Calculations at the WC level in SIESTA 5.4.2 are used here to find at which pressure the lattice parameter a of In (I4/mmm) equals 3.405 Å, within 0.003 Å. Runs are possible only at the following settings: 0, 0.5, 1 and 2 GPa.

Starting at 0 GPa, the calculation gives 3.413 Å. Our value at this stage is too high, and pressure usually shortens the lattice parameters. The next setting is therefore 1 GPa, with a result of 3.385 Å.

Following a linear estimate from the last two results, the target lies near 0.29 GPa, so the next run is at 0.5 GPa. It gives 3.398 Å. At this point the search stops with no setting inside the tolerance. For the neighbours 0 GPa and 0.5 GPa the results enclose 3.405 Å, and the nearer one is 0.5 GPa, with 3.398 Å. Drawing a straight line between the two results gives about 0.27 GPa for the target.